### Tuning the lattice parameter a of Nb2AsP (Pc) by pressure

The aim is to find the pressure at which Nb2AsP (Pc) has a lattice parameter a of 4.7507 Å, to within 0.0040 Å. Calculations were carried out with PBE in CP2K 2026.2. The setting may take the values 0, 3, 6 and 12 GPa and no others.

At 0 GPa, the initial calculation yields 4.8305 Å. So far the value is too high. It is known that pressure usually shortens the lattice parameters. The search therefore continues with 3 GPa, and the result is 4.8080 Å.

A straight line through the last two runs reaches the target at about 10.6 GPa. The nearest available setting, 12 GPa, gives 4.7514 Å. The tolerance is satisfied with this run, which concludes the search after three runs.